Screening of crystals of three elements for a specified elastic constant C33

We sought to identify which of 11 crystals of three elements has an elastic constant C33 of 603 GPa, to within 10 GPa, by calculating the elastic constant C33 of one candidate at a time with PET-OMat-S in UPET 0.3.1.

Prior calculations have established the mean nearest-neighbour distance of all the candidates, and we summarise them as follows.

```
candidate,structure,mean nearest-neighbour distance (Å)
InCuSe2,R3m,2.5047
CoRu3Si8,R-3m,2.3987
ZnCo6P4,P-6m2,2.2670
Co7Pd2Sn3,P3m1,2.5240
La3In4Cl,I4/mcm,3.0421
ScPb3B3,R3m,2.0716
TiMoN,R3m,2.0876
Mn3Fe8Co,R32,2.4103
In2Cu9Sn,P-3m1,2.7207
Y2MgS4,P-6m2,2.5292
ReW2O9,P4/mmm,1.9135
```

Among crystals of three elements, earlier results show that a larger mean nearest-neighbour distance generally goes with a lower elastic constant C33. This trend guided the choice of candidates. La3In4Cl was calculated first, with an elastic constant C33 of 93 GPa. The result lies below the target. The next candidate, ReW2O9, has a smaller mean nearest-neighbour distance (1.9135 Å) and gave 597 GPa. As the value lies within the tolerance, this is the crystal sought, found after two runs.